This part asks at which biaxial strain in the (001) plane the density of WSi2 (I4/mmm) comes to 9.865 g/cm³, with a tolerance of 0.010 g/cm³. To answer this, calculations were run with PET-OMat-S in UPET. Calculations can only be carried out at the following settings: -1.5, -1, -0.5 and 0 %.

At 0 %, the first calculation gives 9.716 g/cm³. Because stretching a crystal usually lowers its density, and the value at this point is too low, it makes sense to move to -1 %. This run gave 9.869 g/cm³. With this value inside the tolerance, the search is finished. Interpolation between the runs gives about -0.974 % as the setting for exactly 9.865 g/cm³.